**Setting the band gap of ZrHf3Se8 (single layer) by biaxial strain in its plane**

At what biaxial strain in its plane does the band gap of ZrHf3Se8 (single layer) reach 0.65 eV, within 0.01 eV? Calculations with PBE in VASP answer this. Runs are possible only at 0, +0.75, +1.5 and +2.25 %.

At +2.25 %, the result is 0.81 eV.

The value from the first run is too high. That run used an extreme setting, so every remaining setting lies on one side. We try +1.5 % next and get 0.73 eV.

By a linear estimate, the target lies at about +0.75 %. The closest available setting is +0.75 %, and it gives 0.65 eV.

With 0.65 eV, the run at +0.75 % meets the target of 0.65 eV. In total, three runs were needed.